**Finding the biaxial strain in its plane that gives HfIN (single layer) the wanted band gap**

This page tracks a search: what biaxial strain in its plane brings the band gap of HfIN (single layer) to 0.97 eV, to within 0.01 eV? The calculations use PBEsol in VASP. Only -2, -1, 0, +1 and +2 % are available as settings for the runs.

At 0 %, the first calculation yields 0.90 eV. This is too low, and one run does not show which way to go, so we try +1 % next. It gives 0.97 eV. The result falls within the tolerance, and we stop after two runs.